## Which strain along [100] under uniaxial stress brings TiO2 (Pnma) to the desired mean nearest-neighbour distance

Using PET-OMat-S in UPET, I searched for the strain along [100] under uniaxial stress at which the mean nearest-neighbour distance of TiO2 (Pnma) equals 1.853 Å, within a tolerance of 0.001 Å. Please keep in mind that the runs are restricted to 0, +0.5, +1 and +1.5 %.

I began at 0 %, which gave 1.844 Å.

With the result too low, I relied on the fact that stretching a crystal usually moves its atoms apart. That points towards +1 %, which gave 1.853 Å.

As this is within the tolerance, no further runs were needed. The search took two runs in total.